Can one of 12 crystals that contain selenium reach an effective electron mass of 0.297 mₑ? A match within 0.020 mₑ counts. We test candidates one after another with AM05, run in VASP 6.6.1. Before these calculations, the structures had been relaxed with PBE. The band gap of every candidate is already known from earlier calculations. Here they are.

| candidate | band gap (eV) |
|---|---|
| Mg6SeS5 (P3m1) | 2.699 |
| GaAgSeS (C2) | 0.477 |
| Na3SbSe2S2 (Fmm2) | 1.364 |
| Pb3SeS2 (Imm2) | 0.457 |
| Sn4SeS7 (R3m) | 0.951 |
| LiYTeSe (P3m1) | 0.992 |
| GaAgSeS (Pc) | 0.422 |
| Cd6SeS5 (P3m1) | 0.698 |
| TeSe2 (P4_32_12) | 0.499 |
| Li2GeSe3 (Cc) | 1.583 |
| Li4Ge2Se5S (P1) | 1.649 |
| Zn6SeS5 (P3m1) | 1.482 |

Earlier results for crystals that contain selenium show a pattern. Those with a larger band gap mostly have a larger effective electron mass. This guides the choice of the next candidate.

For GaAgSeS (C2), the first candidate, the effective electron mass is 0.080 mₑ. To bring the value up, we need a larger band gap. Na3SbSe2S2 has 1.364 eV and gives 0.756 mₑ. A straight line through the last two results puts the target at a band gap of about 0.762 eV. Of the crystals left, Cd6SeS5 comes closest, at 0.698 eV. It gives 0.104 mₑ. Draw a straight line through the last two points. It reaches the target at a band gap of roughly 0.895 eV. Sn4SeS7, at 0.951 eV, is the closest match left. It gives 0.425 mₑ. So the search comes up empty. The wanted band gap should sit between 0.698 eV and 0.951 eV. That follows from the results so far and from the rule that guided the search. But none of the remaining candidates lies in that range. The closest was Sn4SeS7, with 0.425 mₑ.